Using VASP with PBEsol, we calculate the mean nearest-neighbour distance of one candidate at a time until one of the 12 crystals that contain rhenium comes within 0.0300 Å of 1.9924 Å.

Here are the candidates together with their known mean atomic mass.

\begin{tabular}{lrr}
\hline
candidate & structure & mean atomic mass (u) \\
\hline
Ba2NaReO6 & Fm-3m & 58.0 \\
FeNi2Re & Pmmm & 89.9 \\
BaReO3 & P6\_3mc & 74.3 \\
Re7W & Pmmm & 185.9 \\
Ba2ReWO6 & Fm-3m & 74.1 \\
ReW2S6O3 & Cmmm & 66.2 \\
CrRe2O9 & P4/mmm & 47.4 \\
NbRe3 & Cmmm & 162.9 \\
Zn2Re2O7 & Fd-3m & 55.9 \\
ReMoAs2P2 & Cm & 82.3 \\
Re3S3N2 & P-62m & 85.4 \\
Re3N & P-6m2 & 143.2 \\
\hline
\end{tabular}

Among crystals that contain rhenium, a higher mean atomic mass has mostly gone with a larger mean nearest-neighbour distance in earlier results. This tells us where to look first.

We start with NbRe3. Its mean nearest-neighbour distance is 2.6779 Å. The result is above the target, so the next candidate should have a lower mean atomic mass. We take CrRe2O9, whose mean atomic mass is 47.4 u, and get 1.8457 Å. From the last two results, a straight line suggests a mean atomic mass of roughly 67.8 u. Among the candidates still open, ReW2S6O3 is closest with 66.2 u. It gives 2.1060 Å. Fitting a straight line through the last two points, we aim for a mean atomic mass of about 58.0 u. That leads us to Ba2NaReO6 (58.0 u), which gives 2.1356 Å. This is a reminder that mean atomic mass is only a guide. The result for Ba2NaReO6 went the wrong way, and the search goes on. To bring the result down, we pick a crystal with a lower mean atomic mass, namely Zn2Re2O7 at 55.9 u. The calculation gives 1.9899 Å. This crystal is the one we were looking for, since its result lies within the tolerance of the target.